### Dependence of the density of Zn (hcp) on strain along [0001] under uniaxial stress

Calculations with CP2K 2026.2 at the PBE+D3(BJ) level are used to find the strain along [0001] under uniaxial stress at which Zn (hcp) has a density of 7.33 g/cm³ ± 0.01 g/cm³. Runs exist for -1, 0, +1 and +2 % only. Other settings are not covered.

The first run, at 0 %, gives 7.45 g/cm³. The current value is too high. Since stretching a crystal usually lowers its density, the next setting is +1 %, which gives 7.39 g/cm³. A linear estimate based on the last two runs gives +2.0 %. The closest available setting is +2 %. It yields 7.33 g/cm³. This value meets the target within the tolerance, and the search is finished after three runs.

All runs, in chronological order:

| strain (%) | density (g/cm³) |
|---|---|
| 0 | 7.45 |
| 1 | 7.39 |
| 2 | 7.33 |